### Which of the crystals of space group I-4m2 has the wanted minimum direct gap

Which of 11 crystals of space group I-4m2 has a minimum direct gap of 0.85 eV, within 0.10 eV? We calculate the minimum direct gap for one candidate at a time with HSE03 in VASP. The structures were relaxed beforehand with PBEsol.

The mean atomic mass is already known for each candidate.

```
candidate   mean atomic mass (u)
Al3SbAs2                    58.8
Ga3SbAs2                    80.1
GaB2PN2                     25.1
Ga2InAs3                    79.8
CdHg2S3                    101.6
GaIn2As3                    87.4
HfTiO4                      48.4
Mg4CdS5                     37.0
Al2In3P5                    55.3
Mg2HgTe2Se                  97.2
AlSnBrN2                    50.7
```

A guide for crystals of space group I-4m2: when the mean atomic mass is higher, the minimum direct gap is mostly smaller. Earlier results show this.

First comes Ga3SbAs2, with a result of 0.73 eV. This lies below the target. We move to a lower mean atomic mass and pick Ga2InAs3 (79.8 u). It gives 0.76 eV. That matches the target of 0.85 eV. The search ends here.